We sought to identify which of 8 crystals that contain tungsten has a minimum direct gap of 1.15 eV, to within 0.02 eV, by calculating the minimum direct gap of one candidate at a time with LAK in VASP. Structural relaxation had been performed separately, using rVV10, before the properties were calculated.

The mean atomic mass, which is already known for every candidate, is listed below.

| candidate | structure | mean atomic mass (u) |
|---|---|---|
| WSe2 | P6_3/mmc | 114 |
| WMoTe2Se2 | P-6m2 | 115 |
| WTe2 | R3m | 146 |
| WS2 | R3m | 83 |
| WSe2 | R3m | 114 |
| WO2 | R3m | 72 |
| WMoTe2S2 | P3m1 | 100 |
| W3MoSe8 | P-6m2 | 107 |

In previous work on crystals that contain tungsten, crystals with a higher mean atomic mass were found for the most part to have a smaller minimum direct gap. This observation informed the order in which candidates were examined. The initial candidate was WMoTe2S2, whose minimum direct gap came out at 1.25 eV. With the result above the target, the search moved to W3MoSe8, whose mean atomic mass is higher at 107 u, and obtained 1.25 eV. The result lies above the target. The next candidate, WSe2 (P6_3/mmc), has a higher mean atomic mass (114 u) and gave 1.57 eV. Against expectation, WSe2 (P6_3/mmc) took the value further from the target. The mean atomic mass therefore does not determine the outcome on its own, and the search proceeded. To lower the value, a candidate with a higher mean atomic mass was selected. WTe2, with 146 u, gave 1.14 eV. This crystal thus satisfies the target of 1.15 eV and concludes the search.